Which of 12 crystals of four elements has a minimum direct gap of 3.258 eV, within 0.200 eV? The minimum direct gap is calculated for one candidate at a time with HSE06@PBE in GPAW 26.7.0. All calculations start from structures that had been relaxed with PBEsol. The mean atomic mass of each candidate is already known and listed below.

| candidate | structure | mean atomic mass (u) |
|---|---|---|
| AlGaIn2N4 | Pc | 47.8 |
| MgGaInO4 | Imma | 39.0 |
| HfGe2SnO8 | Cmm2 | 47.5 |
| Ta2ZnCdO7 | Imma | 59.2 |
| NaAgIBr | R3m | 84.4 |
| ZrAl2PbO6 | P4/mmm | 44.8 |
| Mg4TeSeS2 | P3m1 | 46.0 |
| Na6AsPSe8 | P-4 | 54.7 |
| NaLaZr2O6 | Pmm2 | 44.0 |
| Rb2MgZnF6 | P4/mmm | 37.5 |
| CsLuC2O6 | C2/c | 42.8 |
| Mg2HgTe2Se | P3m1 | 97.2 |

Among crystals of four elements, those with a higher mean atomic mass mostly have a smaller minimum direct gap. The search uses this as a guide.

Mg2HgTe2Se is calculated first. It gives 1.181 eV. The result is below the target. The next candidate should have a lower mean atomic mass. NaAgIBr, at 84.4 u, gives 3.122 eV. This crystal is the match. The search took two runs.